We look for the thickness of a film with (11-20) faces that brings the mean nearest-neighbour distance of NaRhO2 (R-3m) to 2.0781 Å, within 0.0020 Å, calculating each setting with PBEsol in Quantum ESPRESSO 7.5. The settings available for the runs are 4.7, 6.2, 7.8 and 9.4 Å, and no others.

Run one is at 4.7 Å. It gives 2.0611 Å.

The value from the first run, made at the extreme setting, is too low. With only one direction left, we take 6.2 Å next. The result is 2.0769 Å. That is within the tolerance, and the search ends after two runs.